For ZrGeO4 (I4_1/a), we search for the pressure that yields a Poisson's ratio of 0.3268, allowing a deviation of 0.0010. Each trial is a calculation with PET-OMAD-S in UPET. The calculations, however, can only be carried out at 0, 5, 10 and 15 GPa, and at no other settings.

The search opens with a run at 0 GPa, and the result is 0.3192. An extreme setting was used for the first run, and the value it produced is too low. This leaves settings on one side only, and the natural next step is 10 GPa. That run gives 0.3355.

If the last two results are joined by a straight line, the target falls at about 4.7 GPa. The closest setting on offer is 5 GPa, which gives 0.3273. That is within the tolerance around the target of 0.3268, which brings the search to an end.